Calculations with LDA in CP2K 2026.2 search 8 films with (100) faces that contain sulfur for a minimum direct gap of 1.801 eV, within 0.200 eV. One candidate is calculated at a time.

For each candidate, the mean nearest-neighbour distance was calculated earlier. These values appear below.

<table>
<tr><th>candidate</th><th>crystal structure</th><th>film</th><th>mean nearest-neighbour distance (Å)</th></tr>
<tr><td>Sn2SeS(100)</td><td>Pmn2_1</td><td>6.2 Å</td><td>2.521</td></tr>
<tr><td>GaInSeS(100)</td><td>Pmn2_1</td><td>3.9 Å</td><td>2.448</td></tr>
<tr><td>Bi2SO2(100)</td><td>I4/mmm</td><td>3.8 Å</td><td>2.252</td></tr>
<tr><td>CaSO4(100)</td><td>Cmcm</td><td>10.5 Å</td><td>1.621</td></tr>
<tr><td>SnPb2S3(100)</td><td>Immm</td><td>8.3 Å</td><td>2.638</td></tr>
<tr><td>Sc2GeS4(100)</td><td>I-4m2</td><td>7.8 Å</td><td>2.437</td></tr>
<tr><td>Si3S2O4(100)</td><td>–</td><td>8 Å, S at the surface</td><td>1.715</td></tr>
<tr><td>HgSO4(100)</td><td>Pmn2_1</td><td>6.6 Å</td><td>1.608</td></tr>
</table>

The search was guided by earlier results for films with (100) faces that contain sulfur. In these, the minimum direct gap is mostly smaller where the mean nearest-neighbour distance is larger.

1. The search begins with Si3S2O4(100), which gives 4.786 eV.
2. The result is too high. The next crystal, Sc2GeS4(100), has a larger mean nearest-neighbour distance of 2.437 Å. It yields 0.976 eV.
3. By a linear estimate, the target lies at a mean nearest-neighbour distance of about 2.281 Å. The nearest candidate left is Bi2SO2(100) (2.252 Å). It gives 1.435 eV.

Of the values computed in three runs, the one for Bi2SO2(100) (1.435 eV) came closest. By those results and the search rule, the wanted crystal should have a mean nearest-neighbour distance between 1.715 Å and 2.252 Å. No untried candidate falls there, so the search ends without a result.